Among 11 crystals of space group R3c that contain oxygen, a crystal with a minimum direct gap of 3.346 eV (tolerance 0.090 eV) is sought. Each candidate is calculated separately with r2SCAN in GPAW 26.7.0. Table: formation energy of each candidate, taken from earlier calculations.

```
candidate,formation energy (eV/atom)
TiRuO3,-2.21
HfZnO3,-2.86
ScBiO3,-2.54
MgSiO3,-2.80
ScInO3,-2.81
AlBiO3,-2.24
BiFeO3,-1.40
HfNiO3,-2.68
ZrNiO3,-2.65
Ag3AsO3,-0.62
AlInO3,-2.50
```

For crystals of space group R3c that contain oxygen, earlier results indicate that formation energy and minimum direct gap mostly move in opposite directions: a higher formation energy goes with a smaller minimum direct gap. This relation is used to select candidates. For HfZnO3, the first crystal calculated, the minimum direct gap comes out as 4.269 eV. To lower the result, AlInO3 is chosen, whose formation energy is higher (-2.50 eV/atom). Its value is 3.153 eV. Joining the last two results by a straight line gives a formation energy of about -2.56 eV/atom for the target. The closest candidate left is ScBiO3, at -2.54 eV/atom, which yields 3.686 eV. Search terminated without result. From the results so far and the search rule, the sought crystal should have a formation energy between -2.54 eV/atom and -2.50 eV/atom. None of the untried candidates falls in this interval. Closest value obtained: 3.153 eV, for AlInO3.